We now seek, among 9 crystals that contain carbon, a crystal with a Young's modulus of 299 GPa, allowing 10 GPa. The Young's modulus is obtained with PET-OMat-S in UPET 0.3.1 for one candidate after another. The table below lists the formation energy of each candidate, as known from earlier calculations.

```
candidate,formation energy (eV/atom)
NbCrMo2C2 (P3m1),-0.19
Ta4WCN4 (P3m1),-0.86
Rb3Ag2AuC6N6 (P-1),-0.13
ZrHfAl4C5 (R3m),-0.44
Hf2SiC (R-3m),-0.76
Ta3Al2W3C4 (P-3m1),-0.27
TiNb2CN2 (Amm2),-0.92
HfTaC2 (P4/mmm),-0.85
SiGe6C3 (Cm),0.42
```

For crystals that contain carbon, previous results indicate that the formation energy and the Young's modulus tend to move in opposite directions, those with a higher formation energy mostly having a lower Young's modulus. We use this to pick candidates.

For ZrHfAl4C5, the first candidate, the calculation gives a Young's modulus of 315 GPa.

The result lies above the target. We therefore turn to a crystal with a higher formation energy, namely NbCrMo2C2 (-0.19 eV/atom), and obtain 292 GPa.

This crystal is therefore the one we were looking for.